## Search among crystals of space group C222 that contain oxygen for a wanted maximum zone-centre phonon frequency without LO shift

The task was to find which of 9 crystals of space group C222 that contain oxygen had a maximum zone-centre phonon frequency without LO shift of 1128 cm⁻¹, within 10 cm⁻¹. The maximum zone-centre phonon frequency without LO shift was calculated with PBE in VASP for one candidate at a time. For each candidate, the mean nearest-neighbour distance was available from previous calculations. These values are listed here.

<table>
<tr><th>candidate</th><th>mean nearest-neighbour distance (Å)</th></tr>
<tr><td>ZrHfSi2O8</td><td>1.8443</td></tr>
<tr><td>NbSi2O6</td><td>1.6611</td></tr>
<tr><td>ZrHfGe2O8</td><td>1.9510</td></tr>
<tr><td>MgZn3Cd2O6</td><td>2.0406</td></tr>
<tr><td>SnC2O6</td><td>1.4505</td></tr>
<tr><td>TiC2O6</td><td>1.4293</td></tr>
<tr><td>Si2SnO6</td><td>1.6612</td></tr>
<tr><td>HfTi2O6</td><td>1.8346</td></tr>
<tr><td>GeC2O6</td><td>1.4302</td></tr>
</table>

For crystals of space group C222 that contain oxygen, earlier results had shown that the mean nearest-neighbour distance and the maximum zone-centre phonon frequency without LO shift mostly moved in opposite directions, with a larger mean nearest-neighbour distance giving a lower maximum zone-centre phonon frequency without LO shift. We relied on this when choosing. The calculation for the first candidate, ZrHfGe2O8, gave 814 cm⁻¹. The value fell short of the target, so the search turned to a crystal with a smaller mean nearest-neighbour distance, NbSi2O6 at 1.6611 Å. The result was 1093 cm⁻¹. That was too low, so a crystal with a smaller mean nearest-neighbour distance came next: SnC2O6, whose mean nearest-neighbour distance was 1.4505 Å. It gave 1127 cm⁻¹. This was the crystal in question, found after three runs.